This part of the data set asks at which biaxial strain in the (001) plane the strain normal to the plane of CdZnS2 (P-4m2) reaches −3.4 %, within 0.3 %. The answer comes from calculations with PBE+D3(BJ) in SIESTA. The settings covered by the runs are -2.4, -1.2, +1.2 and +2.4 %. No other settings can be checked with this data.

The search starts at −2.4 %, where the result is 3.1 %. At this point the value is too high. The search continues on the side given by the fact that a crystal that is stretched in a plane usually gets thinner across it, which leads to −1.2 % and a result of 1.6 %. Following a straight line through the two most recent runs, the target would be met at roughly +2.8 %. At +2.4 %, the nearest setting, the result is −3.4 %. This meets the target of −3.4 % within the tolerance. The search took three runs in total.